Volume per atom of MgSn3O4 (Cm) as a function of strain along [001] under uniaxial stress

At which strain along [001] under uniaxial stress does the volume per atom of MgSn3O4 (Cm) equal 15.959 Å³, within 0.020 Å³? PBE+D3(BJ) calculations in VASP 6.6.1 are used to answer this. Runs are available at -1.2, 0, +1.2 and +2.4 % and at no intermediate or further settings.

The first run, at 0 %, gives 15.809 Å³.

Because stretching a crystal usually gives it more volume, a value that is too low indicates which side to search. The next setting was +1.2 %, and the result was 15.947 Å³.

This meets the target within the tolerance. The search stops here, with two runs made in total.